### Selecting a candidate by volume per atom from crystals of three elements

Target: a volume per atom of 28.1 Å³, within 0.7 Å³, among 13 crystals of three elements. Each candidate is calculated in turn with PBEsol in VASP 6.6.1.

For guidance, the table gives the already known mean atomic mass of every candidate.

| candidate | mean atomic mass (u) |
|---|---|
| MnCuB8 (C2/m) | 20 |
| KBiO3 (R-3c) | 59 |
| TiTaN (P31m) | 81 |
| Pd4SiGe (C2/m) | 88 |
| TiNbC2 (P-3m1) | 41 |
| ZnFeCo2 (Heusler) | 60 |
| YZnSi (P-62m) | 61 |
| Rb2CuCl4 (Cmce) | 54 |
| Ga2In3P5 (C2) | 64 |
| BaSr2S3 (P-3m1) | 68 |
| HfZnO3 (R3c) | 58 |
| MgHgSe2 (P3m1) | 96 |
| BeSnSe2 (R-3m) | 71 |

Guided by earlier results for crystals of three elements, where a higher mean atomic mass mostly came with a larger volume per atom, the search picks candidates accordingly. Starting with YZnSi gives a volume per atom of 18.6 Å³. The value is below target. A higher mean atomic mass should help, so Pd4SiGe (mean atomic mass 88 u) was run next and gives 15.6 Å³. Pd4SiGe goes against the rule of thumb, showing that mean atomic mass does not fully determine the result. Further candidates follow. Since the result falls short, MgHgSe2 is chosen for its higher mean atomic mass of 96 u. Result: 27.6 Å³. That matches the target of 28.1 Å³, and the search ends after three runs.